**Search for a given band gap among crystals that contain sulfur**

Which of 15 crystals that contain sulfur has a band gap of 1.65 eV, within a tolerance of 0.09 eV? To answer this, the band gap is computed for each candidate in turn with PBEsol in VASP 6.6.1. Earlier calculations provide the formation energy of each candidate, as listed in the following table.

```
candidate	structure	formation energy (eV/atom)
MgCdSeS	Pc	-0.9472
BaNa4S2Cl2	P4/mmm	-1.4435
Mg4Te2SeS	P1	-1.0401
MgTiBi2S6	R3	-0.8395
Na2MgSnSe3S	Cm	-0.8514
Ca5Se4S	Immm	-2.0708
ZnHg3TeSe2S	Amm2	-0.2335
ZrPtGe3S7	I4mm	-0.2954
VCu3SeS3	R3m	-0.5934
Zn2HgTeS2	P3m1	-0.4124
Cd3HgSe2S2	Pmm2	-0.4815
Fe2HgS4	spinel	-0.3569
Cd2Sn2TeS3	Pmmm	-0.4000
Al2TeSeS	Cc	-0.7706
Sr2ZrTiS6	P4/mmm	-1.6251
```

For crystals that contain sulfur, the band gap has been found in most cases to decrease as the formation energy increases, which informs the selection of the next candidate.

The initial candidate, BaNa4S2Cl2, gives a value of 2.22 eV. This result is too high, so a crystal with a higher formation energy is taken next: Mg4Te2SeS, whose formation energy is -1.0401 eV/atom. It gives 1.93 eV. A linear estimate from the last two results puts the target near a formation energy of -0.6506 eV/atom. Of the candidates still available, VCu3SeS3, at -0.5934 eV/atom, is closest, and its calculation yields 0.96 eV. A linear estimate based on the last two calculations gives a formation energy of approximately -0.9112 eV/atom. The search continues with MgCdSeS, whose formation energy of -0.9472 eV/atom is the nearest available, and obtains 1.61 eV. The result matches the target of 1.65 eV, so this crystal is the one sought, found after four runs.